The question was at which pressure the mean nearest-neighbour distance of ZrHf2Pb3O9 (P4/mmm) comes to 2.1996 Å, within 0.0020 Å. I answered it by calculations with PET-MAD-S 1.6 in UPET. The calculations can only be carried out at 0, 2.5, 5 and 10 GPa, so the answer is limited to these settings.

A first run at 0 GPa gave a value of 2.2373 Å. It is known that pressure usually brings the atoms closer together. As the value was too high, the next run used 5 GPa, and the result was 2.2173 Å. A linear estimate based on the last two runs gives about 9.4 GPa, so I took the nearest available setting, 10 GPa. It gave 2.1993 Å. As this is within the tolerance, no further runs were needed. The search took three runs in total.